**Which biaxial strain in the (111) plane gives KNbH3 (cubic perovskite) the wanted strain normal to the plane**

At what biaxial strain in the (111) plane does the strain normal to the plane of KNbH3 (cubic perovskite) come to 1.126 % within 0.100 %? I determined this with PBE calculations in Quantum ESPRESSO 7.5. The available runs cover -2, -1, +1 and +2 % and nothing in between.

The run at −1 % comes out at 0.543 %. At this point the value was too low, and it is known that a crystal that is stretched in a plane usually gets thinner across it. Following that, I tried −2 %, which gave 1.084 %. This lies close enough to the target of 1.126 %, and I stopped after two runs.